Among 12 crystals of space group P-6m2 that contain nitrogen, we seek a crystal whose lattice parameter a equals 3.141 Å to within 0.020 Å. Candidates are calculated one after the other with SCAN, using VASP 6.6.1. The candidates are listed below with their mean atomic mass, which is known beforehand.

| candidate | mean atomic mass (u) |
|---|---|
| Ta4VN5 | 84.5 |
| TaWN2 | 98.2 |
| TaRuN2 | 77.5 |
| HfNbN2 | 74.9 |
| ZrHfN2 | 74.4 |
| InAlN2 | 42.5 |
| Zr2W3N5 | 80.4 |
| ScV2BrN2 | 42.5 |
| ZrTiN2 | 41.8 |
| Ta2CN | 97.0 |
| InBN2 | 38.4 |
| TaNbN2 | 75.5 |

Within crystals of space group P-6m2 that contain nitrogen, those with a higher mean atomic mass have in earlier results mostly shown a smaller lattice parameter a. The next candidate is chosen with this in mind.

Starting with TaWN2, one obtains 2.887 Å.

Since the value is too low, the search moves to a lower mean atomic mass and takes ZrHfN2 (74.4 u), which yields 3.151 Å.

This is the crystal that was looked for, and the search stops here.